## Search over strain along [110] under uniaxial stress for a wanted volume per atom of Al2Ga3Sb2As3 (I-4m2)

The question addressed is which strain along [110] under uniaxial stress gives Al2Ga3Sb2As3 (I-4m2) a volume per atom of 26.33 Å³ to within 0.01 Å³. The answer comes from a series of PBE calculations in VASP. No runs can be made between the listed settings, which are -0.75, 0, +0.75 and +1.5 %.

Starting at -0.75 %, the workflow obtains 26.10 Å³. The latest result is too low. The next setting is taken from the side indicated by the fact that stretching a crystal usually gives it more volume, so the search proceeds to +0.75 %, where the value is 26.25 Å³.

Following a straight line through the previous two runs, the target should lie near +1.55 %. The nearest setting that can be used is +1.5 %, and it yields 26.33 Å³. The value is close enough to the target, and the workflow ends the search at this point.